A search of crystals that contain tantalum for a specified density

Which of 11 crystals that contain tantalum has a density of 9.2 g/cm³, within 0.3 g/cm³? We calculated the density with PET-OMat-S in UPET 0.3.1, one candidate at a time. For all candidates, the mean atomic mass is known in advance, as listed below.

```
candidate,structure,mean atomic mass (u)
Ta2CrWN4,Pmm2,82
TaVWC2,R3m,88
HfTaNbN3,I4mm,82
TaNb7N8,Fmm2,59
Ta2NbVSi2,P3m1,94
TaW2Mo,P4/mmm,161
Ta2SiGe,Pmc2_1,116
TaCo2Si2,I4/mmm,71
TaCoW,P3m1,141
TaNbCo12Mo2,P-6m2,73
TaSi4C5,P3m1,35
```

The choice of candidates was guided by earlier results for crystals that contain tantalum, in which a higher mean atomic mass mostly goes with a higher density.

We began with TaVWC2, for which the density is 12.6 g/cm³. To lower the result, we selected a crystal with a lower mean atomic mass: TaNb7N8, at 59 u. Its calculation yields 8.8 g/cm³. Linear estimation from the two most recent results points to a mean atomic mass of about 62 u. Among the remaining crystals, TaCo2Si2, with 71 u, is closest and gave 9.2 g/cm³. As this value matches the target within the tolerance, the search ends with this crystal, after three runs in total.